I want the density of ZnPbSeS (P4/mmm) to come to 7.458 g/cm³, within 0.030 g/cm³, and I search for the pressure that achieves this with r2SCAN calculations in VASP 6.6.1. You can choose among 0, 2, 4 and 6 GPa, since these are the settings at which runs can be done.

At 0 GPa, the first result is 6.894 g/cm³. With the value too low, I look at what we know: pressure raises the density. This points me to 2 GPa, and that run gives 7.105 g/cm³. I fit a straight line to the last two runs and read off about 5.3 GPa. The run at 6 GPa, the nearest available setting, gives 7.470 g/cm³. The result lies within the tolerance, so I am done after three runs.